Adjustment of the maximum zone-centre phonon frequency without LO shift of ZnS (wurtzite) by variation of biaxial strain in the (0001) plane

At which biaxial strain in the (0001) plane does ZnS (wurtzite) attain a maximum zone-centre phonon frequency without LO shift of 331.60 cm⁻¹, within 0.70 cm⁻¹? The question was addressed by a series of PET-MAD-S 1.6 calculations in UPET. Of all conceivable settings, runs are possible only at -2, -1, 0, +1 and +2 %.

An initial calculation at 0 % resulted in 333.72 cm⁻¹. As the result lies above the target and the trend is not yet known, a second point was calculated at -1 %, with the result 337.67 cm⁻¹. A straight line through the last two runs reaches the target at about +0.5 %. The nearest available setting, +1 %, gave 331.84 cm⁻¹. This lies within the tolerance, and the search was completed.